Searching crystals of space group Cmmm for a wanted mean nearest-neighbour distance

The search covers 10 crystals of space group Cmmm. Target: a mean nearest-neighbour distance of 2.54 Å, within 0.04 Å. Each run is one PBEsol calculation in GPAW for one candidate.

Each candidate has a known mean atomic mass, as follows:

| candidate | mean atomic mass (u) |
|---|---|
| Ge3SnO8 | 39 |
| Sn | 119 |
| Al4NiAgIr2 | 82 |
| Te | 128 |
| Fe2CoIr | 91 |
| Al4NiPt2Ru | 82 |
| Ta3BeGa | 124 |
| AlFe2B2 | 32 |
| BaPt3O6 | 82 |
| RuGeO4 | 40 |

Among crystals of space group Cmmm, earlier results link mean atomic mass and mean nearest-neighbour distance: those with a higher mean atomic mass mostly have a larger mean nearest-neighbour distance. This helps us pick.

1. First candidate: Sn. Result: 3.01 Å.
2. The result is above the target. Next: a crystal with a lower mean atomic mass, namely Al4NiPt2Ru (82 u). Result: 2.55 Å.

So this is the crystal we were looking for.